## Memo: band gap requirement and candidate selection among films with (11-20) faces that contain nitrogen

This memo reports a search among 10 films with (11-20) faces that contain nitrogen for one with a band gap of 2.091 eV, to within 0.060 eV. Candidates are calculated one after another with r2SCAN using the unnamed plane-wave code. From earlier calculations, the mean nearest-neighbour distance of each candidate is:

| candidate | crystal structure | film | mean nearest-neighbour distance (Å) |
|---|---|---|---|
| MgMoN2(11-20) | P6_3/mmc | 7.2 Å | 2.006 |
| Ti2AlN(11-20) | P6_3/mmc | 6.0 Å | 2.167 |
| Al2PN(11-20) | P3m1 | 8.7 Å | 1.973 |
| MgSc2N(11-20) | P6_3/mmc | 6.4 Å | 2.323 |
| Ti6NO2(11-20) | P-31m | 5.1 Å | 2.002 |
| Ta2N(11-20) | P-31m | 7.9 Å | 2.103 |
| MgZn2N2(11-20) | P-3m1 | 8.3 Å | 2.042 |
| Y3AlN4(11-20) | R-3m | 6.7 Å | 2.089 |
| AlGaPN(11-20) | R3m | 6.9 Å | 1.919 |
| AlBPN(11-20) | P3m1 | 7.9 Å | 1.708 |

Guided by earlier results for films with (11-20) faces that contain nitrogen, where a larger mean nearest-neighbour distance mostly came with a smaller band gap, the search picks candidates accordingly. The first candidate is Y3AlN4(11-20), and its band gap comes out as 1.340 eV. That is too low, so a crystal with a smaller mean nearest-neighbour distance is next: AlGaPN(11-20), with a mean nearest-neighbour distance of 1.919 Å. It gives 0.986 eV. AlGaPN(11-20) goes against the rule of thumb, showing that mean nearest-neighbour distance does not fully determine the result. Further candidates follow. Since the result falls short, AlBPN(11-20) is chosen for its smaller mean nearest-neighbour distance of 1.708 Å. Result: 2.075 eV. The crystal meets the requirement, so no further candidates are checked. Total: three runs.